The exercise asked at which share of V replaced by Cr the lattice parameter a of V (bcc) reached 2.814 Å, within 0.007 Å. Calculations with PBEsol in VASP were used to answer it. Calculations were limited to the settings 0, 25, 50, 75 and 100 %.

The first run, at 50 %, gave 2.877 Å. As the first value was too high and its trend unknown, a second run was made at 100 %, which gave 2.811 Å. The value was within the tolerance of the target, which ended the search. An interpolation between the runs placed the exact value of 2.814 Å at about 97.7 %.